Calculations with PBEsol in CP2K 2026.2 were used to determine at which strain along [11-20] under uniaxial stress the density of Os (hcp) came to 22.99 g/cm³, within 0.03 g/cm³. Runs could be performed only at -2, -1, 0, +1 and +2 %.

The first value obtained, at 0 %, was 22.72 g/cm³. The value so far was too low. Since stretching a crystal usually lowers its density, the next run used -1 %, which gave 22.85 g/cm³. A linear estimate from the last two runs put the target at about -2.1 %, so the next run was made at the nearest available setting, -2 %. It gave 22.98 g/cm³. That value was close enough to 22.99 g/cm³, and no further runs were made. In total the search took three runs.